# Looking through crystals of space group P3m1 for a set value of maximum zone-centre phonon frequency without LO shift

The question is which of 14 crystals of space group P3m1 has a maximum zone-centre phonon frequency without LO shift of 777.5 cm⁻¹, to within 20.0 cm⁻¹. The maximum zone-centre phonon frequency without LO shift is calculated for one candidate at a time with PBEsol in VASP.

For guidance, the known mean atomic mass of each candidate:

| candidate | mean atomic mass (u) |
|---|---|
| HfMoN | 96 |
| Cd3SnTeSe3 | 103 |
| Al2CuAg | 56 |
| Cd2Hg2SeS3 | 100 |
| MgGeSbN | 58 |
| Cd4TeSe2S | 96 |
| CaPb2SbP | 121 |
| Si2C | 23 |
| MgGeBiN | 80 |
| LaAgSO | 74 |
| MgCoO2 | 29 |
| TaVC | 81 |
| YAl2N3 | 31 |
| Al6Sb3As2P | 59 |

Previous results suggest that, for crystals of space group P3m1, the maximum zone-centre phonon frequency without LO shift is mostly lower where the mean atomic mass is higher. Candidates are picked with this in mind.

Starting with Cd4TeSe2S: 267.6 cm⁻¹. As the result is below the target, the next candidate should have a lower mean atomic mass. MgCoO2, at 29 u, comes out at 561.3 cm⁻¹. That is too low, so a crystal with a lower mean atomic mass is next: Si2C, whose mean atomic mass is 23 u. It gives 775.5 cm⁻¹. That matches the target of 777.5 cm⁻¹. Search closed after three runs.